## Setting the volume per atom of Sc2O3 (R-3c) by means of the share of Sc replaced by Al

At what share of Sc replaced by Al does the volume per atom of Sc2O3 (R-3c) come to 9.572 Å³, within 0.200 Å³? Calculations with MACE-MPA-0 in MACE 0.3.16 provide the answer. Only a fixed set of settings could be run, namely 0, 25, 50, 75 and 100 %.

A first run at 50 % resulted in 10.020 Å³. The result lay above the target, and with only one run the direction was unclear. A run at 25 % gave 11.061 Å³. Reversing direction, I calculated at 100 % and obtained 8.737 Å³. According to a linear estimate, the target lies at about 73 %. The run at 75 %, as close to this as the settings allow, gave 9.445 Å³. This is within the tolerance, so the search ended there after four runs.